### WMoSe4 (P-6m2): setting the band gap by way of the biaxial strain in the (0001) plane

Here the task is to find which biaxial strain in the (0001) plane gives WMoSe4 (P-6m2) a band gap of 0.709 eV, within 0.005 eV, and LDA calculations in GPAW do the work. What we have to work with is a fixed set of settings, namely -1.6, -0.8, 0, +0.8 and +1.6 %.

First we try 0 %. That gives 0.750 eV.
Too high, but one run alone doesn't show the direction, so we try +0.8 % next and get 0.725 eV.
From the last two runs, a straight line suggests about +1.31 %. So +1.6 % is next, being the nearest we have, and it comes out at 0.707 eV.
That is within the tolerance of the target, so the search stops here.